Target minimum direct gap among crystals that contain carbon

The search covers 10 crystals that contain carbon and looks for a minimum direct gap of 2.5 eV within 0.1 eV. Each candidate is calculated in turn with TPSS in VASP 6.6.1. Geometries were relaxed with PBEsol in a preceding step. The following table gives the mean atomic mass of every candidate, known in advance.

| candidate | structure | mean atomic mass (u) |
|---|---|---|
| SnC2O6 | C222 | 26.53 |
| MgCO3 | R-3c | 16.86 |
| HfSiC2 | R3m | 57.65 |
| Si4GeC5 | P3m1 | 24.50 |
| SiC | zinc blende | 20.05 |
| Si4SnC5 | P3m1 | 29.11 |
| MgCdC2O6 | R-3 | 25.67 |
| TiSiC2 | R3m | 24.99 |
| HfSiC2 | P3m1 | 57.65 |
| Si3Sn2C5 | R3m | 38.17 |

In earlier results on crystals that contain carbon, mean atomic masses and minimum direct gaps mostly move in opposite directions, a higher mean atomic mass going with a smaller minimum direct gap. The search relies on this.

1. Starting with SiC, the result is 4.5 eV.
2. Since the value is too high, the next candidate is Si3Sn2C5, whose mean atomic mass is higher (38.17 u). Result: 1.9 eV.
3. A straight line through the last two results puts the target at a mean atomic mass of about 33.99 u. Of the remaining candidates, Si4SnC5 comes nearest (29.11 u) and gives 2.5 eV.

This crystal is the match, found after three runs.